The target is a volume per atom of 10.862 Å³ for LaYAl2O6 (I-42m), within 0.020 Å³, and the variable to adjust is the biaxial strain in the (100) plane. Each run was a calculation with PBEsol in the unnamed plane-wave code. The calculations were limited to the settings 0, +1, +2 and +3 %. Any answer therefore refers to one of these values rather than to a point in between.

A first run was made at 0 %, and the result is 10.419 Å³.

It is known that stretching a crystal usually gives it more volume. As the result up to this point was too low, this pointed towards +2 %, which gave 10.707 Å³.

A linear estimate from the last two runs puts the target at roughly +3.1 %, so the next run was at +3 %, the closest setting available. It gives 10.853 Å³.

As this falls within the tolerance, no further runs were needed.